This part of the work searches over pressure for CaTiO3 (cubic perovskite) until its minimum direct gap matches 4.54 eV to within 0.01 eV, using GLLB-SC calculations in GPAW. The crystal structures were relaxed beforehand with r2SCAN. The available settings are 0, 4, 8 and 12 GPa, and nothing in between can be run.

The first run, at 4 GPa, gives 4.46 eV. That is too low, and one run doesn't tell us which way to go, so we tried 12 GPa next. It gives 4.54 eV. This is close enough to the target of 4.54 eV, and we stop after two runs.